### Finding a target ionisation energy among films that contain tin

The question is which of 9 films that contain tin has an ionisation energy of 4.566 eV, within 0.050 eV. The ionisation energy is calculated for one candidate at a time with PBEsol in the unnamed code. For reference, band gap is listed below for all candidates, taken from calculations made earlier.

```
candidate        crystal structure              film  band gap (eV)
Sr2SnO4(110)                  Cmce            13.0 Å            2.4
GeSnTeSe(11-20)                R3m             6.3 Å            0.3
BeAg2SnSe4(100)                I-4             8.8 Å            0.8
SiSn(010)                       Cm   6.3 Å, H-capped            1.2
Mg2SnS3(10-10)               P-3m1             6.6 Å            1.8
SiGe2Sn(100)                Pmn2_1   8.2 Å, H-capped            1.1
BeSnP2(110)                  I-42d             9.5 Å            0.4
CdSnO3(11-20)                  R-3             5.5 Å            1.4
Ge3Sn(11-20)                  P3m1  10.4 Å, H-capped            0.8
```

The candidates were chosen with the help of a trend seen in earlier results for films that contain tin: where the band gap is larger, the ionisation energy is mostly higher as well.

Mg2SnS3(10-10) is calculated first, and its ionisation energy comes out as 5.702 eV.

Too high a value is found, so the search moves to a smaller band gap. For BeAg2SnSe4(100), with 0.8 eV, 4.841 eV is obtained.

Fitting a straight line to the last two results gives a band gap of about 0.5 eV. So BeSnP2(110) is next, at 0.4 eV. Its result is 5.245 eV.

For BeSnP2(110), the value moved away from the target, contrary to the rule of thumb. The band gap is therefore not the only factor, and the search goes on. Since the value is too high, a smaller band gap is looked for. GeSnTeSe(11-20) (0.3 eV) is chosen and gives 4.558 eV.

The target of 4.566 eV is met within the tolerance, so this crystal is the one that was looked for.